Goal: find, among 10 crystals that contain titanium, a crystal whose longitudinal speed of sound is 8.2 km/s within 0.2 km/s. Calculations use PBEsol in SIESTA, one candidate at a time. Candidates and their known mean atomic mass:

```
candidate    structure  mean atomic mass (u)
TiNi3       Cu3Au type                 55.99
TiC        zinc blende                 29.94
TiN          rock salt                 30.94
Sr2ZrTiO6         P4/m                 41.03
HfTiSn2S8         C2/m                 60.02
TiInCu2        Heusler                 72.44
TiInFeCo         F-43m                 69.37
TiTaRu2         P4/mmm                107.74
TiVC2           P4/mmm                 30.71
TiTaW2            Pmmm                149.12
```

For crystals that contain titanium, past results show a higher mean atomic mass usually together with a lower longitudinal speed of sound. Candidates are picked accordingly. First candidate: TiN, with a longitudinal speed of sound of 10.1 km/s. With the value too high, HfTiSn2S8 comes next for its higher mean atomic mass of 60.02 u, and it gives 4.2 km/s. The two most recent results, joined by a straight line, point to a mean atomic mass of roughly 40.30 u. Sr2ZrTiO6, with 41.03 u, is the nearest remaining candidate, and its calculation gave 7.7 km/s. Ending the search at this point. The runs made so far, read together with the search rule, place the mean atomic mass of the wanted crystal between 30.94 u and 41.03 u. No candidate left untried has a mean atomic mass in that interval. The nearest we came was Sr2ZrTiO6's value of 7.7 km/s.